# The biaxial strain in the (001) plane at which HfTi3C2N2 (Pmmm) attains a given density

At what biaxial strain in the (001) plane does the density of HfTi3C2N2 (Pmmm) come to 7.48 g/cm³, within 0.01 g/cm³? This is settled by calculations with r2SCAN in VASP. Runs could be performed at -1, -0.5, 0, +0.5 and +1 % and at no other settings.

The initial run at 0 % yields 7.43 g/cm³. It is known that stretching a crystal usually lowers its density. As the current value is too low, the next run uses −0.5 % and gives 7.48 g/cm³. This falls within the tolerance, which concludes the search.